A series of MACE-MPA-0 calculations with MACE 0.3.16 was used to identify the pressure at which the mean nearest-neighbour distance of Ti4Ni4Si3Ge (Pm) comes to 2.412 Å, within 0.003 Å. Calculations are available only at the following settings: 0, 4, 8, 12 and 16 GPa.

We began at 12 GPa, which yields 2.362 Å. Because pressure usually brings the atoms closer together, a value that is too low indicates on which side the target lies. The next run was therefore made at 8 GPa and yielded 2.378 Å.

A straight line through the last two runs reaches the target at about -0.5 GPa. The nearest available setting, 0 GPa, gives 2.414 Å. The tolerance is thus satisfied, and the search terminates after three runs.